We search 12 crystals of four elements for a volume per atom of 23.33 Å³. The tolerance is 0.50 Å³. Candidates are calculated one at a time with PBE in VASP. We already know the mean atomic mass of every candidate. It is listed below:

\begin{tabular}{lr}
\hline
candidate & mean atomic mass (u) \\
\hline
Al3In2As4N (Cm) & 62 \\
Ti2TaNb3N6 (Cm) & 53 \\
LaNiBN (P4/nmm) & 56 \\
SrSn2PbO6 (I4mm) & 63 \\
Sm2MnPd2Sb4 (I4/mmm) & 117 \\
Cd2SnSeS2 (P3m1) & 81 \\
BaCo6Ni3As5 (P6\_3/mmc) & 69 \\
CoHgAsBr (P3m1) & 104 \\
Y3Al2GaO9 (P-3m1) & 36 \\
La2GePbO6 (I4/m) & 65 \\
Si5GeP4N4 (Pm) & 28 \\
La2SiGeO7 (Cm) & 45 \\
\hline
\end{tabular}

Earlier results for crystals of four elements show a trend. Those with a higher mean atomic mass mostly have a larger volume per atom. We use this to guide the choice. The first candidate is BaCo6Ni3As5. Its volume per atom comes out as 14.70 Å³. Below the target, so we move to a higher mean atomic mass. CoHgAsBr (104 u) yields 23.57 Å³. This crystal is the one sought. The search took two runs.